Which of the lanthanum-doped crystals had the wanted change in volume per atom

Among 9 lanthanum-doped crystals, one was sought with a change in volume per atom of 1.356 %, within 0.200 %. The PBEsol calculations, run in the unnamed plane-wave code, took one candidate at a time. Earlier calculations had already given the distance to the site's neighbours of each candidate, as listed below.

```
candidate  crystal structure                      defect  mean distance to neighbours (Å)
Th5Bi3              P6_3/mcm  La-doped, cell of 32 atoms                           3.2982
ThSbTe                P4/nmm  La-doped, cell of 24 atoms                           3.2863
ThIr2            cubic Laves  La-doped, cell of 24 atoms                           3.1972
Ba6NO3F2                C2/m  La-doped, cell of 36 atoms                           2.5529
SrPt3P                P4/nmm  La-doped, cell of 30 atoms                           3.2358
TiO2                I4_1/amd  La-doped, cell of 30 atoms                           2.2977
ScTaO4                  Pnc2  La-doped, cell of 24 atoms                           2.3513
Gd2O3                  P-3m1  La-doped, cell of 30 atoms                           2.4673
Ac2ZnPb              Heusler  La-doped, cell of 32 atoms                           3.4013
```

Earlier results for lanthanum-doped crystals showed that those with a larger distance to the site's neighbours mostly had a smaller change in volume per atom, and this guided the choice.

1. The first candidate was La-doped SrPt3P, with a change in volume per atom of 0.152 %.
2. Too low, and the search moved to a smaller distance to the site's neighbours, choosing La-doped ThIr2 (3.1972 Å), which gave 0.130 %.
3. La-doped ThIr2 went against the rule of thumb and moved the result away from the target. Other factors besides the distance to the site's neighbours were at work, and the search continued. Since the value was below the target, La-doped Gd2O3 was tried next, with a smaller distance to the site's neighbours of 2.4673 Å. The result was 1.252 %.

This was the crystal in question, since its value lay within the tolerance of the target.